### Search over shear strain between [100] and [001] for a target Fermi velocity in TiCu (P4/nmm)

We have been determining, by calculation with PBEsol in FLEUR MaX-R8.1, which shear strain between [100] and [001] gives TiCu (P4/nmm) a Fermi velocity of 3.816 ×10⁵ m/s to within 0.004 ×10⁵ m/s. All calculations start from structures that had previously been relaxed with r2SCAN. Our runs are restricted to 0, +1.5, +3 and +4.5 %, which means any answer must come from among these points.

The search opened with a run at 0 %, which gave 3.843 ×10⁵ m/s.

Since the first result was too high and had come from a setting at the edge of the range, every remaining candidate lay on a single side of it. The search moved to +3 %, and this run gave 3.784 ×10⁵ m/s.

Drawing a straight line through the two most recent results puts the target near +1.4 %. We therefore chose +1.5 %, which is as close as the settings allow, and found 3.816 ×10⁵ m/s.

Since this is within the tolerance, the search was complete.